At what biaxial strain in the (0001) plane does Ti3SiC2 (P6_3/mmc) attain a density of 4.57 g/cm³, to within 0.01 g/cm³? Calculations with LDA in CP2K 2026.2 are used to answer this. Within this study, a crystal can be evaluated at 0, +0.8, +1.6 and +2.4 % only.

Starting at 0 %, one obtains 4.72 g/cm³.

So far the value is too high. It is known that stretching a crystal usually lowers its density. The search therefore moves to +1.6 %, and the result is 4.62 g/cm³.

The last two results, joined by a straight line, point to about +2.40 %. Calculation at the nearest available setting, +2.4 %, returns 4.57 g/cm³.

This value satisfies the tolerance, and the search therefore ends.